# Tuning the volume per atom of AlGaIn2As4 (P-42m) by share of As replaced by P

This memo reports a search for the share of As replaced by P at which AlGaIn2As4 (P-42m) has a volume per atom of 22.79 Å³, to within 0.10 Å³. All runs use LDA in CP2K. Runs are available only at 0, 25, 50, 75 and 100 %.

First, at 25 %: 24.13 Å³. Too high. With only one point the direction is unclear, so 0 % was tried next, giving 24.80 Å³. Drawing a straight line through the last two results puts the target near 75 %. At 75 %, the nearest setting available, the result is 22.85 Å³. That is within tolerance of the target, so the search stops here.